### Control of the volume per atom of CuBr (zinc blende) by way of the pressure

The aim is to find the pressure at which CuBr (zinc blende) has a volume per atom of 22.727 Å³, to within 0.040 Å³. Each run uses SevenNet-0 in SevenNet. Runs can be performed at 0, 0.5, 1, 1.5 and 2 GPa and at no other settings.

Run one is made at 0 GPa and gives 23.119 Å³.

So far the result is too high. It is known that pressure lowers the volume per atom. The search therefore moves to 1 GPa, which gives 22.704 Å³.

The target was 22.727 Å³. This result is within the tolerance, so no further run is needed.

An interpolation between the runs places the exact value of 22.727 Å³ near 0.945 GPa.